**Screening crystals of space group P4/mmm by longitudinal speed of sound**

Among 11 crystals of space group P4/mmm, we look for one with a longitudinal speed of sound of 7.0 km/s, to within 0.2 km/s. Candidates are calculated one after another with r2SCAN in VASP 6.6.1.

The following table gives the known mean atomic mass for every candidate.

```
candidate,mean atomic mass (u)
Ge2TeS,76.23
NaLaBiI,124.44
ZrTaSi2,82.09
MnSi2,37.04
CuPbPF,80.18
CsGeI2F,95.67
WTeO6,50.93
CdHgS2,94.28
HfSF2,62.14
GaInAs2,83.60
MgCdO2,42.18
```

For crystals of space group P4/mmm, earlier results link mean atomic mass and longitudinal speed of sound: where the mean atomic mass is higher, the longitudinal speed of sound is mostly lower. This trend guides the choice. Starting with MnSi2, the longitudinal speed of sound comes out as 8.4 km/s. The value exceeds the target. A crystal with a higher mean atomic mass is next, HfSF2 with 62.14 u, and it gives 5.9 km/s. A straight line through the last two points reaches the target at a mean atomic mass near 51.10 u. Closest among the rest is WTeO6, with 50.93 u, giving 8.2 km/s. Outcome of the search: no crystal found. The guiding rule, applied to the data collected, narrows the mean atomic mass of the wanted crystal to the range from 50.93 u to 62.14 u. No candidate left untried has a mean atomic mass inside it. Closest so far: HfSF2, at 5.9 km/s.